This section searches for the strain along [1-100] under uniaxial stress at which InAs (wurtzite) has a transverse strain of 0.49 %, within 0.06 %. The runs use PET-OMAD-S in UPET. Results are available for -2, -1, +1 and +2 %, and nowhere in between.

Starting at -1 % gives a value of 0.30 %.

It is known that a crystal that is stretched in one direction usually shrinks across it. With the current value too low, the next setting is -2 %, and it gives 0.60 %.

Neither -2 % nor -1 % gives a result within the tolerance, even though these neighbouring settings enclose the target of 0.49 %. The better of the two is -2 %, at 0.60 %. A linear estimate between them puts the target at about -1.6 %.